# Share of Se replaced by S and the mean nearest-neighbour distance of GaSe (single layer): locating a target value

The task is to find the share of Se replaced by S at which GaSe (single layer) has a mean nearest-neighbour distance of 2.3967 Å. A deviation of 0.0050 Å is allowed. Each run is a calculation with MACE-MPA-0, done in MACE. Calculations are available only at 0, 33.3, 50, 83.3 and 100 %.

We start at 0 %. The result is 2.4852 Å. Step 2. The value from the first run is too high. That run used an end setting, so all remaining settings lie on one side of it. We take 33.3 % next. The result is 2.4072 Å.

The direction was right. The step was too small. A run at 50 % gives 2.3954 Å. This meets the target of 2.3967 Å within the tolerance. The search took three runs. For exactly 2.3967 Å, interpolation between the runs gives about 48.2 %.